### Which of the crystals with the cubic Laves structure meets the minimum optical phonon frequency requirement

The task is to find which of 11 crystals with the cubic Laves structure has a minimum optical phonon frequency of 91.32 cm⁻¹, within 3.00 cm⁻¹. We calculate the minimum optical phonon frequency one candidate at a time with PBE in GPAW 26.7.0. Each candidate's mean atomic mass is already known and appears below.

| candidate | mean atomic mass (u) |
|---|---|
| SrAl2 | 47 |
| LiAg2 | 74 |
| ZrNi2 | 70 |
| CaPt2 | 143 |
| HfZn2 | 103 |
| NaAu2 | 139 |
| YAl2 | 48 |
| ZrZn2 | 74 |
| NaAg2 | 80 |
| HfAl2 | 77 |
| LaAl2 | 64 |

Among crystals with the cubic Laves structure, those with a higher mean atomic mass mostly have a lower minimum optical phonon frequency, according to earlier results. We use this to choose the next candidate.

We start with SrAl2, which gives 129.44 cm⁻¹. The result exceeds the target. We move to a higher mean atomic mass and take NaAg2 (80 u), which yields 59.12 cm⁻¹. From the last two results, a linear estimate gives a mean atomic mass of about 65 u. The closest candidate left is LaAl2 (64 u), which gives 105.87 cm⁻¹. A straight line through the last two results puts the target at a mean atomic mass of about 69 u. The closest remaining candidate is ZrNi2, at 70 u, and it gives 91.34 cm⁻¹. This crystal satisfies the target of 91.32 cm⁻¹ within the tolerance, and the search closes after four runs.